### Targeting a given elastic constant C33 within crystals that contain hafnium

Which of 12 crystals that contain hafnium has an elastic constant C33 of 411 GPa within 20 GPa? To answer this, the elastic constant C33 was calculated candidate by candidate using PET-OMat-S in UPET. The mean nearest-neighbour distance of each candidate, taken from earlier calculations, is listed below.

```
candidate      structure  mean nearest-neighbour distance (Å)
BaSrHf2Pd4Bi4        R3m                                 2.81
Hf2Cr3N5          I4/mmm                                 2.06
HfMoN2             P-3m1                                 2.23
Hf2C           CdI2 type                                 2.27
Ba2ZrHfO6         P4/mmm                                 2.28
ZrHf3N4           I4/mmm                                 2.26
Hf5Se4              I4/m                                 2.76
HfTiRu3             P4mm                                 2.65
Hf6Ga2Re           P-62m                                 2.83
HfSiC2               R3m                                 1.98
ZrHfAl2Ni2         P-62m                                 2.57
Zr2Hf2CN3           R-3m                                 2.27
```

For crystals that contain hafnium, earlier results indicate that the elastic constant C33 tends to be lower when the mean nearest-neighbour distance is larger. This was used to select the next candidate. Starting with Hf5Se4, the elastic constant C33 comes out as 158 GPa. The result is too low. The next candidate, Ba2ZrHfO6, has a smaller mean nearest-neighbour distance (2.28 Å) and gives 298 GPa. To raise the result, a candidate with a smaller mean nearest-neighbour distance was selected: Hf2Cr3N5, with 2.06 Å. It gives 417 GPa. This crystal meets the criterion, and the search stops here.